### Looking through crystals that contain lithium for a wanted bulk modulus

Candidates: 13 crystals that contain lithium. Wanted: a bulk modulus of 40.75 GPa, allowing 3.00 GPa. Each is calculated in turn with PET-OMat-S in UPET.

Earlier calculations already give the volume per atom of every candidate. Listed below.

\begin{tabular}{lr}
\hline
candidate & volume per atom (Å³) \\
\hline
NaLiS2 (C2/m) & 19.23 \\
Li5InP (P4/mmm) & 17.80 \\
SrCaLiPt (Cm) & 30.30 \\
Li3MgAg4 (Im-3m) & 16.86 \\
Li6VBr8 (Fm-3m) & 22.29 \\
Li8NbO6 (R-3) & 8.90 \\
Li2GeTe3 (Imm2) & 31.05 \\
Li8V2SbAsO12 (C2) & 9.38 \\
LiAgPtH2 (C2/c) & 11.30 \\
Li2CdAg (F-43m) & 17.92 \\
Li2IBr (R3m) & 29.39 \\
Li4GaBSb2 (R-3m) & 17.28 \\
Li2InPd (F-43m) & 16.45 \\
\hline
\end{tabular}

Guide for the search: among crystals that contain lithium, the volume per atom and the bulk modulus have mostly moved in opposite directions in earlier results, a larger volume per atom going with a lower bulk modulus.

The first crystal calculated is Li8NbO6, giving 98.83 GPa. Too high, so next a crystal with a larger volume per atom: Li6VBr8 (volume per atom 22.29 Å³), which gives 22.71 GPa. A straight line through the last two results puts the target at a volume per atom of about 19.12 Å³. Nearest of those left is NaLiS2, at 19.23 Å³, and it gives 25.83 GPa. Since the last result is too low, tried Li2InPd (a smaller volume per atom, 16.45 Å³) and got 56.72 GPa. Linear estimate from the last two results: target near a volume per atom of 17.89 Å³. Closest remaining candidate is Li2CdAg (17.92 Å³). Result: 40.27 GPa. This is the crystal sought (target 40.75 GPa). Search stopped after five runs.